Target: an in-plane stress of -0.675 GPa for MgBr2 (CdI2 type), within 0.070 GPa. Parameter: biaxial strain in the (0001) plane. Method: PET-MAD-S 1.6+D3(BJ) in UPET. Settings other than -1, -0.5, +0.5 and +1 % cannot be run.

At +1 %, the calculated value is 0.762 GPa. Given that the present value is too high and that more stretching needs more tensile stress, the appropriate next setting is +0.5 %. It gives 0.393 GPa.

A straight line through the last two runs reaches the target at about -0.95 %. The nearest available setting is -1 %, which gives -0.710 GPa. The deviation from the target is within the tolerance, which ends the search.